The biaxial strain in the (001) plane at which BiSb3Te5Se (Imm2) reaches a target volume per atom

I looked for the biaxial strain in the (001) plane at which the volume per atom of BiSb3Te5Se (Imm2) reaches 30.604 Å³, within 0.030 Å³, by calculating it with PBEsol in VASP. Only -0.75, 0, +0.75 and +1.5 % can be used as settings.

I started at 0 %, which gives 30.181 Å³.

The value so far is too low. Since stretching a crystal usually gives it more volume, I moved to +1.5 %, which gave 30.613 Å³.

This falls within the tolerance, which ends the search after two runs.

Interpolated between the calculated points, the setting for exactly 30.604 Å³ is roughly +1.469 %.